This search looks for the share of Te replaced by Se that brings the mean nearest-neighbour distance of PbTe (Cmcm) to 3.1776 Å, to within 0.0070 Å, using PBEsol calculations in VASP 6.6.1. The set of permitted settings is limited to 0, 12.5, 50, 75 and 100 %.

The first run, at 75 %, gives 3.0826 Å. The result lies below the target. To find the direction, a second run at 100 % is needed, and it gives 3.0662 Å. The last step increased the distance to the target. Switching sides to 50 % gives 3.1610 Å. The direction was right, the step too small. Continuing to 12.5 % gives 3.1792 Å. With this result inside the tolerance, the workflow finishes after four runs. Between the runs, interpolation gives about 15.8 % for exactly 3.1776 Å.